We search 10 crystals of three elements for a band gap of 0.415 eV. The tolerance is 0.050 eV. Candidates are calculated one after the other with WC in FLEUR. All geometries had been optimized with PBEsol before this work.

The table lists the mean atomic mass of each candidate, which is already known.

```
candidate         structure  mean atomic mass (u)
InBSb2                 P3m1                  92.3
Al2SbAs                 R3m                  62.7
KSnF3      cubic perovskite                  43.0
Sc3Ag2Ir              P-3m1                  90.5
LaPd2P2              I4/mmm                  82.7
PdPtSi2              P2_1/m                  89.4
Pb5Se3S2               C2/m                 133.7
KNbO2              P6_3/mmc                  41.0
SiSnC2                P-4m2                  42.7
InAu2Pd                P3m1                 153.8
```

Earlier results for crystals of three elements show that a higher mean atomic mass mostly goes with a smaller band gap. This guides the choice.

The search begins with SiSnC2, which gives 1.069 eV. Too high, so a crystal with a higher mean atomic mass is tried: LaPd2P2, at 82.7 u, which gives 0.000 eV. The last two results suggest, by a linear estimate, a mean atomic mass of about 67.2 u. Al2SbAs is closest among those left, at 62.7 u. It yields 0.398 eV. This crystal matches the target of 0.415 eV. No further candidates are needed.